This section searches 12 crystals that contain palladium for one with a maximum atomic spin moment of 2.0 μB within 0.1 μB. Each candidate's maximum atomic spin moment is calculated in turn with PBEsol, using VASP.

The mean nearest-neighbour distance of each candidate is known from earlier calculations and is listed below.

| candidate | mean nearest-neighbour distance (Å) |
|---|---|
| CrPd3 (Cu3Au type) | 2.7110 |
| Fe2CoPdB4 (Pm) | 1.9530 |
| Ni3Pd (Cmmm) | 2.5318 |
| CoPdSiGe (P4mm) | 2.4100 |
| CoCuAgPd (P3m1) | 2.4994 |
| AlFeCu3Pd3 (P-4m2) | 2.6036 |
| Fe2Ni2PdPt3 (Pmm2) | 2.5885 |
| Co2Pd (P4/mmm) | 2.4706 |
| Fe2CoPd (I4/mmm) | 2.5632 |
| Fe3Pd (Fm-3m) | 2.5246 |
| Co6Pd3Ir (Pm) | 2.5030 |
| Fe2Ni4PdPt (Amm2) | 2.4804 |

Previous results show a tendency, within crystals that contain palladium, for a larger mean nearest-neighbour distance to go with a larger maximum atomic spin moment. This informs the order in which candidates are examined. The search starts with Fe2CoPd, which gives 2.7 μB. Since the result is above the target, CoPdSiGe is chosen next for its smaller mean nearest-neighbour distance of 2.4100 Å. Its result is 0.1 μB. Linear estimate from the last two results: mean nearest-neighbour distance about 2.5220 Å. Closest remaining candidate: Fe3Pd, at 2.5246 Å. Result: 2.8 μB. A straight line through the two most recent results gives an estimated mean nearest-neighbour distance of 2.4906 Å for the target. CoCuAgPd, whose mean nearest-neighbour distance of 2.4994 Å is the nearest available, gives 1.8 μB. With the value below the target, a candidate with a larger mean nearest-neighbour distance is needed, and Co6Pd3Ir (2.5030 Å) gives 1.9 μB. This crystal is therefore the one being looked for.